### Locating a wanted minimum optical phonon frequency among crystals of space group P-3m1

The aim is to identify, among 13 crystals of space group P-3m1, one with a minimum optical phonon frequency of 59 cm⁻¹ within 4 cm⁻¹, and to this end the candidates are calculated one at a time with PBE in VASP. The volume per atom of each candidate, known from earlier calculations, is listed in the following table.

| candidate | volume per atom (Å³) |
|---|---|
| ScAlIn2O4 | 13.49 |
| Rb2PdC2 | 27.37 |
| MnCdS2 | 19.33 |
| Lu3C2I | 19.51 |
| HfTaN2 | 11.49 |
| KAu3O2 | 25.26 |
| Li2HfN2 | 10.00 |
| Rb3BrCl2 | 33.76 |
| CaAl2Si2 | 21.21 |
| CuAuSn2 | 21.47 |
| KTlI2 | 46.08 |
| LaYGa2O6 | 13.59 |
| KInBr2 | 38.00 |

Among crystals of space group P-3m1, a larger volume per atom has mostly gone together with a lower minimum optical phonon frequency in earlier results, which provides a guide for the search.

The search opens with Li2HfN2, for which the minimum optical phonon frequency comes to 189 cm⁻¹. Since this is too high, a crystal with a larger volume per atom is taken next: KInBr2, with a volume per atom of 38.00 Å³, which gives 19 cm⁻¹. A straight line through the last two results puts the target at a volume per atom of about 31.41 Å³. Among the remaining candidates, Rb3BrCl2 comes nearest, with 33.76 Å³, and it gives 59 cm⁻¹. It follows that this is the crystal being looked for, found after three runs.